**InAs (wurtzite): setting the mean nearest-neighbour distance with the biaxial strain in the (0001) plane**

Using GFN1-xTB in tblite, we look for the biaxial strain in the (0001) plane that brings the mean nearest-neighbour distance of InAs (wurtzite) to 2.620 Å, with a tolerance of 0.001 Å. The available settings are limited to -2, -1, 0, +1 and +2 %.

The first run, at 0 %, gives 2.633 Å. Our current value is too high, and stretching a crystal usually moves its atoms apart. The search therefore moves to -2 %, which gives 2.610 Å. A linear estimate from the last two runs points to about -1.1 %. The nearest setting we can use is -1 %, and it gives 2.621 Å. This is close enough to the target, and no further runs are needed.